**Finding the share of In replaced by Al that gives InP (zinc blende) a chosen mean nearest-neighbour distance**

Using PBE in CP2K, I searched for the share of In replaced by Al at which InP (zinc blende) has a mean nearest-neighbour distance of 2.59 Å, with a tolerance of 0.01 Å. It should be said that runs could only be carried out at 0, 25, 50, 75 and 100 %, and no intermediate settings were considered.

Starting at 25 % gives a value of 2.47 Å.
This is too low. One result is not enough to tell which way to move, so a second run was done at 0 %, and it gives 2.59 Å.
This is close enough to 2.59 Å to meet the tolerance, and so the search ended.